The question is at which biaxial strain in the (0001) plane the minimum optical phonon frequency of PtSe2 (CdI2 type) reaches 151.90 cm⁻¹, within 0.70 cm⁻¹. We answer it with PBE+D3(BJ) calculations in VASP. Any run has to use one of 0, +1, +2 and +3 %. Settings in between are not available.

The first run, at 0 %, gives 160.13 cm⁻¹.

The first run used an end of the available range and gave a value above the target. Only settings on one side remain, so +2 % is run next. It gives 153.56 cm⁻¹.

Good direction, not there yet. Going further to +3 % gives 149.86 cm⁻¹.

So the search ends without a match. +2 % and +3 % are adjacent settings that bracket 151.90 cm⁻¹, but neither is close enough. Of the two, +2 % is closer, giving 153.56 cm⁻¹. A linear estimate puts the crossing at about +2.4 %.